The search covers 8 crystals of space group Pmmm that contain palladium, with the goal of a net spin moment per atom of 1.40 μB to within 0.02 μB. Candidates are calculated one by one with PBE as implemented in Quantum ESPRESSO.

Earlier calculations give the volume per atom of each candidate, as listed in the following table.

| candidate | volume per atom (Å³) |
|---|---|
| MnCoNiPd | 12.720 |
| FeNiPdIr | 13.364 |
| MnFePd5Pt | 14.882 |
| NiPdPt2 | 14.476 |
| MnNiPdPt | 13.887 |
| FeCoNiPd | 12.369 |
| MnFeNiPd | 13.160 |
| CoNiPdRu | 13.004 |

Earlier results for crystals of space group Pmmm that contain palladium indicate that the volume per atom and the net spin moment per atom mostly move in opposite directions. Candidates with a larger volume per atom are therefore expected to have a smaller net spin moment per atom.

The search begins with FeNiPdIr, and the calculation gives 1.21 μB.

The result lies below the target, so the search turns to CoNiPdRu, whose volume per atom of 13.004 Å³ is smaller. Its calculated value is 1.10 μB.

The calculation for CoNiPdRu does not follow the expected trend and takes the result further from the target. This indicates that more than the volume per atom is involved, and the search carries on. Since the result is below the target, a crystal with a smaller volume per atom is chosen next. This is FeCoNiPd, whose volume per atom is 12.369 Å³, and its result is 1.40 μB.

This is close enough to the target of 1.40 μB, and the search among the crystals ends here.